Finding the number of layers that gives MoSeS (P6_3mc) a chosen energy above the bulk

Which number of layers gives MoSeS (P6_3mc) an energy above the bulk of 0.61 J/m², within 0.01 J/m²? To find out, we calculate the energy above the bulk with PBE+D3(BJ) in GPAW 26.7.0 at several settings. We can carry out runs at 1, 2, 3 and 4 layers and at no other settings.

At 1 layer, the starting point, the result is 0.57 J/m².

Starting at an end of the range gave a value that was too low. That leaves a single direction to search in, and the next choice is 3 layers. It yields 0.64 J/m².

The target is caught between 1 layer and 3 layers. A run at 2 layers, in between, gives 0.61 J/m².

That is close enough to the target of 0.61 J/m², so we stop.